# Matching a set electron affinity within films that contain cadmium

Which of these 11 films that contain cadmium has an electron affinity of 4.01 eV, within 0.04 eV? We find out by calculating one candidate after another with r2SCAN in the unnamed code. All structures were first relaxed with PBEsol. The calculations here then started from them.

From earlier calculations, the band gap of each candidate is already known:

```
candidate          crystal structure    film  band gap (eV)
ZnBe2CdTe3Se(010)                 Cm  10.3 Å           2.35
RbCd4As3(11-20)                 R-3m   8.9 Å           0.42
CdTiO3(10-11)                    R-3   4.3 Å           2.87
CaCdGeP2(11-20)               P6_3mc   4.0 Å           0.67
Zn4CdS5(11-20)                   R3m   5.8 Å           2.73
TiCdCu2S4(100)                 I-42m   8.2 Å           0.70
ZnCd3HgTe5(010)                   Cm   9.1 Å           1.71
MgCdSeS(11-20)                  P3m1   4.2 Å           3.27
Zn2Cd2TeS3(11-20)               P3m1  10.1 Å           1.63
CdSe(10-10)                 wurtzite   7.4 Å           1.75
Ca3CdO4(110)                  P4/mmm   7.1 Å           2.37
```

For films that contain cadmium, earlier results point one way: a larger band gap mostly comes with a smaller electron affinity. The choice of candidate follows this. CdSe(10-10) first. Its electron affinity is 4.17 eV. Above target. Next is Ca3CdO4(110), with a larger band gap of 2.37 eV. Result: 1.91 eV. The result is below the target, so we move to a smaller band gap. ZnBe2CdTe3Se(010) has 2.35 eV and gives 3.38 eV. So this is where the search stops. Going by the results so far and the rule we used to pick candidates, the crystal we want should have a band gap between 1.75 eV and 2.35 eV. None of the untried candidates falls in that range. The closest we got was CdSe(10-10)'s, at 4.17 eV.